We look for the biaxial strain in the (0001) plane that brings the minimum direct gap of Al4SbAs3 (R3m) to 0.569 eV (tolerance 0.005 eV), using PBE in VASP. Runs are possible only at -2, -1, 0, +1 and +2 %.

At 0 %, the first result is 0.606 eV. This exceeds the target, but one result cannot say which way to move. A second run at -2 % gives 0.629 eV. The change goes the wrong way. On the other side, at +1 %, the value is 0.571 eV. The value falls within the tolerance. No further run is needed.